Target: an ionisation energy of 6.730 eV, within 0.100 eV, among 10 films that contain nitrogen. Each candidate is calculated in turn with PBEsol in VASP 6.6.1. Earlier calculations provide the band gaps below for the candidates.

\begin{tabular}{lrrr}
\hline
candidate & crystal structure & film & band gap (eV) \\
\hline
Sc3InN4(11-20) & R-3m & 8.0 Å & 0.47 \\
Ge2N2O(010) & Cc & 5.4 Å & 2.46 \\
Sc3Ga2N5(100) & C2/m & 13.5 Å & 0.83 \\
Y2ScInN4(11-20) & R-3m & 8.4 Å & 0.58 \\
ScAl3In2N6(10-10) & P31m & 4.9 Å & 1.04 \\
Ta3N5(001) & Cmcm & 15.4 Å & 1.16 \\
Al2InB3N6(11-20) & – & 9 Å, In at the surface & 0.85 \\
MgGeN2(100) & Pna2\_1 & 11.0 Å & 1.38 \\
BaSiN2(001) & Cmce & 11.3 Å & 2.07 \\
AlGa2N3(11-20) & P3m1 & 6.3 Å & 1.90 \\
\hline
\end{tabular}

The choice is guided by earlier results for films that contain nitrogen: where the band gap is larger, the ionisation energy is mostly higher as well.

The first candidate is Sc3InN4(11-20), with an ionisation energy of 3.761 eV. Since the value falls short of the target, Ge2N2O(010) follows, with a larger band gap (2.46 eV) and a result of 6.790 eV. The result is within tolerance, and the search ends with this crystal after two runs.